**Searching point defects in crystals that contain vanadium for a target change in volume per atom**

Which of these 11 point defects in crystals that contain vanadium has a change in volume per atom of 1.362 %, give or take 0.080 %? We go through them one by one, computing the change in volume per atom with PBE in CP2K.

Each candidate's distance to the site's neighbours is already known from earlier calculations, and the table below lists them:

| candidate | crystal structure | defect | mean distance to neighbours (Å) |
|---|---|---|---|
| NbVO5 | Pnma | Mo-doped, cell of 28 atoms | 1.78 |
| VAl | P4/mmm | 25% Ga | 2.72 |
| TiVRuC | P-3m1 | 12.5% Ir | 2.81 |
| VMoC | Cm | 25% Nb, +1% biaxial strain in the (11-20) plane | 2.13 |
| NbV2WSi8 | Pmmm | Ti-doped, cell of 24 atoms | 2.64 |
| VBi2AsO8 | I-4 | Pb-doped, cell of 24 atoms | 2.51 |
| TaVN2 | P-6 | 16.7% Nb | 2.17 |
| V3Ge | Pm-3n | 12.5% As | 2.65 |
| VN | NiAs type | 25% O | 2.12 |
| Ti2V2Si7Ge | C2 | 14.3% Cu | 2.63 |
| V3Co4MoSi4 | P-43m | 25% Ga | 2.43 |

We lean on earlier results for point defects in crystals that contain vanadium here, which show that those with a larger distance to the site's neighbours mostly have a smaller change in volume per atom.

1. We start with VMoC with 25% Nb, and its change in volume per atom comes out as 1.688 %.
2. We're above the target, so we pick V3Co4MoSi4 with 25% Ga, whose distance to the site's neighbours of 2.43 Å is larger. That gives 1.348 %.

That settles it: this crystal is the one we were looking for.